Strain along [010] under uniaxial stress as a control parameter for the volume per atom of MgHfSi2O7 (C2)

This section describes a search for the strain along [010] under uniaxial stress that brings the volume per atom of MgHfSi2O7 (C2) to 11.565 Å³, with a tolerance of 0.010 Å³. All runs use PBE in VASP. No setting other than -3, -1.5, 0, +1.5 and +3 % can be used in a run.

The initial setting is 0 %, for which the calculation gives 11.715 Å³.
Because stretching a crystal usually gives it more volume and the current value is too high, -3 % is chosen for the next run. It yields 11.566 Å³.
With this result inside the tolerance, the search is complete after two runs.